**Choosing the pressure for a target volume per atom in AlNiCu2 (F-43m)**

This section looks for the pressure that brings the volume per atom of AlNiCu2 (F-43m) to 11.758 Å³ within 0.020 Å³. Each run is an rVV10 calculation in the unnamed plane-wave code. Runs can only be done at the following settings: 0, 1.5, 3 and 6 GPa.

We start at 3 GPa and get 11.977 Å³.

A value that is too high has to be corrected, and because pressure lowers the volume per atom, the correction means going to 6 GPa. That run gives 11.765 Å³. This is within the tolerance of the target, so the search stops here.